Density of FeCo2Pd (I4/mmm) as a function of biaxial strain in the (001) plane

Goal: find the biaxial strain in the (001) plane at which the density of FeCo2Pd (I4/mmm) reaches 9.645 g/cm³, within 0.020 g/cm³. Calculations with r2SCAN in VASP. Runs are possible only at -2.4, -1.2, 0, +1.2 and +2.4 %.

First run at +2.4 % gives 9.294 g/cm³. As stretching a crystal usually lowers its density, a value that is too low calls for a step toward 0 %. That run gives 9.447 g/cm³. The last two runs put the target at about −3.1 % on a straight line. The closest setting, −2.4 %, gives 9.642 g/cm³. This is within tolerance of the target, so the search ends.